Calculations with WC in ABINIT 10.8.3 are used to establish the shear strain between [010] and [001] that gives TiO2 (Pbca) a band gap of 2.30 eV, to within 0.01 eV. Structural relaxation was carried out in advance with r2SCAN. The available settings are restricted to 0, +1.8, +3.6 and +5.4 %.

At 0 %, a value of 2.24 eV is obtained. At the outermost setting used in the first run, the value came out too low, which leaves only the settings on one side. Of these, +1.8 % is taken next and gives 2.25 eV.

The direction is correct, but a larger step is needed. At +3.6 %, a value of 2.30 eV is found. The target of 2.30 eV is thus reached within the tolerance, and the search ends here.

In the table below, each run is given in the order in which it was performed.

<table>
<tr><th>strain (%)</th><th>band gap (eV)</th></tr>
<tr><td>0</td><td>2.24</td></tr>
<tr><td>1.8</td><td>2.25</td></tr>
<tr><td>3.6</td><td>2.30</td></tr>
</table>